### Searching crystals of space group P6_3mc that contain carbon for a target maximum zone-centre phonon frequency without LO shift

Sought: a crystal among 10 crystals of space group P6_3mc that contain carbon with a maximum zone-centre phonon frequency without LO shift of 918.6 cm⁻¹, to within 8.0 cm⁻¹. Calculations use PBEsol in VASP, one candidate after another. Each candidate comes with a known mean atomic mass:

```
candidate,mean atomic mass (u)
VInC2,47.4
Si2GeC3,27.5
AlTlCO,64.8
ZrC,51.6
TiSiC2,25.0
TiCO4,20.6
AlGaCO,31.2
WC,97.9
AlInCO,42.5
NbSiC2,36.3
```

The choice rests on earlier results for crystals of space group P6_3mc that contain carbon, in which a higher mean atomic mass mostly comes with a lower maximum zone-centre phonon frequency without LO shift.

1. The first candidate is NbSiC2, and its maximum zone-centre phonon frequency without LO shift comes out as 705.5 cm⁻¹.
2. The result is too low. Next is TiCO4, whose mean atomic mass is lower at 20.6 u, and it gives 1198.9 cm⁻¹.
3. A straight line through the last two results puts the target at a mean atomic mass of about 29.5 u. Of those left, AlGaCO comes nearest (31.2 u), and it gives 826.2 cm⁻¹.
4. The last two results, joined by a straight line, suggest a mean atomic mass of about 28.6 u. Among the remaining crystals, Si2GeC3 at 27.5 u is closest. It gives 916.1 cm⁻¹.

It is therefore the crystal that was sought, and no further candidates need checking.